### Picking a crystal by its lattice parameter a from among crystals of space group Fm-3m that contain carbon

Among 10 crystals of space group Fm-3m that contain carbon, I looked for a lattice parameter a of 8.38 Å to within 0.08 Å, calculating one candidate at a time with PBEsol in GPAW.

For every candidate, the mean atomic mass is already known:

```
candidate  mean atomic mass (u)
Zr2Ga6C                    68.1
Ti2Ga6C                    58.5
AlInFe6C2                  50.1
ZrC12                      18.1
Ba2CdPtC6                  65.4
Y6Tl2SiC                   98.2
Hf2Ga6C                    87.5
Ba2CdOsC6                  64.9
MgSc6CdC2                  43.0
Y6GaInC2                   74.2
```

To pick the next candidate, I leaned on a pattern seen in earlier results for crystals of space group Fm-3m that contain carbon: where the mean atomic mass is higher, the lattice parameter a is mostly larger as well. The first candidate is AlInFe6C2, and its lattice parameter a comes out as 7.56 Å. The result is below the target, so I picked Zr2Ga6C, whose mean atomic mass is higher at 68.1 u. It gives 8.35 Å. With this, the search is over: this crystal is the one I was after.